The search covers 10 crystals that contain phosphorus. Target: an effective hole mass of 0.224 mₑ, within 0.008 mₑ. Each candidate is calculated in turn, with rSCAN in VASP 6.6.1. The structures were relaxed beforehand with PBEsol. The table lists the band gap for each candidate. The values come from earlier calculations.

```
candidate     structure  band gap (eV)
AlIn2Sb2P         I-4m2          0.630
BaPO3            P2_1/c          5.806
Ga2InAs2P          Imm2          0.764
Al5As2P3           Imm2          1.767
Al8Sb4AsP3          R3m          0.712
AlGa2Sb2P         I-4m2          0.744
Al2Ga3P5           Imm2          1.903
Al2GaAsP2          P3m1          1.508
AlGa3In2As5P         Cm          0.829
Al2InAsP2          P3m1          1.049
```

Earlier results for crystals that contain phosphorus show a trend. Those with a larger band gap mostly have a larger effective hole mass. This guides the choice. The search starts with AlIn2Sb2P. The result is 0.125 mₑ. This undershoots. The search turns to Ga2InAs2P, whose band gap is larger at 0.764 eV. The result is 0.127 mₑ. Too low. AlGa3In2As5P, with a larger band gap of 0.829 eV, comes next. It yields 0.169 mₑ. That is too low. The next candidate has a larger band gap: Al2InAsP2, at 1.049 eV. It gives 0.264 mₑ. The target of 0.224 mₑ was not reached. The results point to a band gap between 0.829 eV and 1.049 eV for the wanted crystal. This follows from the rule that guided the search. No untried candidate has a band gap in that window. The best result was 0.264 mₑ, for Al2InAsP2.